For InTlTe2 (I4/mcm), we searched for the biaxial strain in the (100) plane that brings the minimum direct gap to 1.14 eV, allowing a deviation of 0.01 eV, using mBJ as implemented in VASP. All structures were taken from an earlier relaxation with r2SCAN. Runs are available at -3, -2, -1 and 0 % and at no other settings.

Beginning at −1 %, we find 1.18 eV. The value lies above the target. With only one point we cannot tell the direction, so we tried 0 % next and obtained 1.23 eV. A straight line through the last two runs reaches the target at about −1.8 %. The nearest available setting is −2 %, which gives 1.13 eV. This is close enough to 1.14 eV to satisfy the tolerance, and the search stops at this point.

We list the complete sequence of runs below, from first to last.

| strain (%) | minimum direct gap (eV) |
|---|---|
| −1 | 1.18 |
| 0 | 1.23 |
| −2 | 1.13 |